## Crystals of two elements screened for a given density

We searched 11 crystals of two elements for one with a density of 4.6 g/cm³, within 0.1 g/cm³, calculating the density of each candidate in turn with r2SCAN+D3(BJ) in the unnamed plane-wave code. The known mean atomic mass of each candidate is given below.

```
candidate  structure  mean atomic mass (u)
ZrTe5           Cmcm                121.54
ZnS           P6_222                 48.72
SrO2            Cmcm                 39.87
V2Al          I4/mmm                 42.96
CO2         P4_12_12                 14.67
Bi2Se3           R3m                130.97
Mg3P2          Pn-3m                 26.97
SnS2        P4_2/nmc                 60.94
SiSn        wurtzite                 73.40
MgS        NiAs type                 28.18
NbCl5           I4/m                 45.03
```

The choice of the next candidate followed earlier results for crystals of two elements, in which a higher mean atomic mass was mostly accompanied by a higher density.

MgS was taken first, and its density came out at 2.7 g/cm³. Since the value was too low, the next candidate had a higher mean atomic mass. This was SiSn, with a mean atomic mass of 73.40 u, and it gave 4.5 g/cm³. This was the crystal we had been looking for, and the search ended there.